Search for a target longitudinal speed of sound among crystals of space group P6_3/mmc

Calculations with PBE in VASP 6.6.1 are used to identify, among 10 crystals of space group P6_3/mmc, a crystal with a longitudinal speed of sound of 5.35 km/s, within 0.09 km/s. Candidates are taken one at a time.

The following table gives the known mean atomic mass of every candidate.

```
candidate  mean atomic mass (u)
NaCuAs                       54
Na3Sb                        48
NaBeAs                       36
KLiS                         26
In2Cd2O5                     59
K3Bi                         82
K3Sb                         60
K3As                         48
K3P                          37
Li3As                        24
```

Previous results for crystals of space group P6_3/mmc show mean atomic mass and longitudinal speed of sound varying in opposite directions in most cases, those with a higher mean atomic mass having a lower longitudinal speed of sound. This was used to direct the search.

The first calculation, for In2Cd2O5, yields a longitudinal speed of sound of 4.85 km/s. The value falls short of the target. The next candidate therefore has a lower mean atomic mass: Na3Sb, at 48 u, which gives 3.67 km/s. Contrary to the rule of thumb, Na3Sb gives a value further from the target. The mean atomic mass is therefore not the sole factor, and the search goes on. To raise the result, a candidate with a lower mean atomic mass is selected: Li3As (24 u), giving 5.52 km/s. A linear estimate from the last two results places the target near a mean atomic mass of 26 u. The closest remaining candidate is KLiS (26 u), which gives 5.35 km/s. Its value lies within the tolerance, and it is thus the crystal sought.